The goal is a density of 3.244 g/cm³ for SiGe3O8 (C2), with a tolerance of 0.008 g/cm³. We vary the biaxial strain in the (010) plane and calculate each case with PBE in VASP 6.6.1. Runs can only be made at -1.6, -0.8, 0, +0.8 and +1.6 %.

We start at 0 %. The result is 3.325 g/cm³. Here the result is too high. Since stretching a crystal usually lowers its density, we can tell where to look rather than guess. The next run uses +0.8 %, and it yields 3.285 g/cm³.

Drawing a straight line through the last two results, we expect the target near +1.62 %. We run at +1.6 %, the closest setting available, and obtain 3.247 g/cm³. That is close enough to 3.244 g/cm³, and we can stop here.